Matching a target volume per atom in TiWSi2 (Pmn2_1) by varying the biaxial strain in the (010) plane

This search looks for the biaxial strain in the (010) plane that brings the volume per atom of TiWSi2 (Pmn2_1) to 14.092 Å³, with a tolerance of 0.020 Å³, using PBEsol calculations run in VASP. Only the settings -3.6, -2.4, -1.2 and 0 % were available for the runs.

At 0 %, the starting point, the result is 14.262 Å³. With the value too high, the choice of the next setting follows from the fact that stretching a crystal usually gives it more volume. Accordingly, -2.4 % is tried next, and it yields 13.931 Å³. From a straight line through the latest two values, the target falls at roughly -1.2 %. Running the nearest setting, -1.2 %, gives 14.092 Å³. The search is therefore complete after three runs.